**GaInSe2 (single layer): finding the share of Se replaced by Te for a given lattice parameter a**

For GaInSe2 (single layer), which share of Se replaced by Te gives a lattice parameter a of 4.1933 Å, within 0.0200 Å? Each run is an r2SCAN calculation in the unnamed code. Runs can be made only at 0, 25, 50, 75 and 100 %. Settings in between cannot be run.

First run: 75 %, giving 4.1372 Å. Too low. A single run cannot tell which way to go. The next run is at 100 %: 4.2066 Å. The target was 4.1933 Å. This result is within the tolerance, so the search ends. For exactly 4.1933 Å, interpolation gives about 95.2 %.